The task is to find, among 13 crystals that contain oxygen, a crystal whose band gap is 4.1 eV within 0.2 eV. The calculations use rVV10 in VASP. They are done one candidate at a time. Before these calculations, all structures had been relaxed with PBEsol. For each candidate, the mean atomic mass is already known:

| candidate | structure | mean atomic mass (u) |
|---|---|---|
| Cs3RbO2 | R-3m | 86 |
| HfW2GeO10 | Pmm2 | 56 |
| BaSrTi2O6 | Pm | 42 |
| Al2O3 | R3m | 20 |
| SiO2 | P6_222 | 20 |
| In2Si2O7 | C2/m | 36 |
| ZnCdSn2O6 | R3 | 51 |
| CuAuO2 | R-3m | 73 |
| NbRu2PbO6 | P4/mmm | 60 |
| Sr2ZrO4 | I4/mmm | 47 |
| Sr2FeRuO6 | P4/mmm | 43 |
| Mg2SnO4 | spinel | 33 |
| YNbO4 | P2/c | 41 |

Earlier results on crystals that contain oxygen help here. Where the mean atomic mass is higher, the band gap is mostly smaller. The next candidate is chosen on this basis.

1. We calculate Sr2FeRuO6 first. Its band gap is 0.0 eV.
2. Below the target, so we move to a lower mean atomic mass. Al2O3 (20 u) yields 4.1 eV.

This is the crystal we were looking for. Its result matches the target, 4.1 eV.